We seek, among 11 crystals of four elements, a crystal with an effective electron mass of 0.478 mₑ. A deviation of 0.020 mₑ is accepted. Each candidate is calculated separately with rVV10, using the unnamed code. Earlier calculations give the band gap for every candidate. The following table lists them.

| candidate | structure | band gap (eV) |
|---|---|---|
| RbKAl2H8 | Cmmm | 2.496 |
| Si3GeSn2C6 | P-62m | 0.888 |
| GaBPN | P-6m2 | 0.880 |
| RbKAl2Cl8 | Cmmm | 3.494 |
| AlGaB2N4 | Pmm2 | 2.393 |
| NaCNO | Cm | 4.250 |
| SnBiSbS4 | R3m | 0.444 |
| AlGaBN3 | Amm2 | 2.013 |
| NbPb2BiO6 | Pmm2 | 1.258 |
| MgHfGe2O5 | P3m1 | 0.778 |
| Sr2GeSnF8 | P4mm | 3.664 |

Among crystals of four elements, a larger band gap mostly goes with a larger effective electron mass. We use this to guide the search.

A first calculation, for SnBiSbS4, gives an effective electron mass of 0.233 mₑ.

The value is too low. A larger band gap is called for, so AlGaB2N4 comes next (2.393 eV). The result is 0.489 mₑ.

With this result the target is met. The search ends here.